Strain along [100] under uniaxial stress as a means of setting the band gap of Ga2InAsP2 (Imm2)

At which strain along [100] under uniaxial stress does the band gap of Ga2InAsP2 (Imm2) come to 0.385 eV, to within 0.005 eV? Calculations with PBE in CP2K 2026.2 are used to answer this. Calculations are available only at the following settings: -2.4, -1.2, 0, +1.2 and +2.4 %.

At -1.2 %, the initial calculation yields 0.339 eV. As the result falls short of the target and the direction of change is not yet known, a further run follows at +1.2 %, giving 0.395 eV. Since the target falls between the values obtained at -1.2 % and +1.2 %, an intermediate setting, 0 %, is tried next. The result is 0.372 eV. The search ends without a setting that satisfies the tolerance. The results for 0 % and +1.2 %, which are adjacent among the available settings, bracket the target of 0.385 eV, yet both fall outside the tolerance. The nearest result is 0.395 eV, at +1.2 %. A straight line between the two points meets the target at approximately +0.7 %.